8 crystals of space group R3m that contain bromine. Looking for a formation energy of −0.470 eV/atom (within 0.080 eV/atom). One calculation per candidate, PET-OMat-S in UPET. Below is the mean nearest-neighbour distance for every candidate, taken from earlier calculations.

| candidate | mean nearest-neighbour distance (Å) |
|---|---|
| NiAgAsBr | 2.522 |
| MgHgAsBr | 2.593 |
| KYBr2Cl2 | 2.884 |
| NaYBr2Cl2 | 2.852 |
| GaAgBrN | 2.194 |
| CsYBr2Cl2 | 2.923 |
| RbYBr2Cl2 | 2.900 |
| Au2IBr | 2.697 |

We pick using a trend seen before in crystals of space group R3m that contain bromine. Those with a larger mean nearest-neighbour distance mostly have a lower formation energy. The trend is not assumed beyond crystals of space group R3m that contain bromine.

First calculation, NiAgAsBr: −0.094 eV/atom.

The value is too high. With a larger mean nearest-neighbour distance of 2.593 Å, MgHgAsBr is next and gives −0.477 eV/atom.

So this crystal meets the target of −0.470 eV/atom. Search finished after two runs.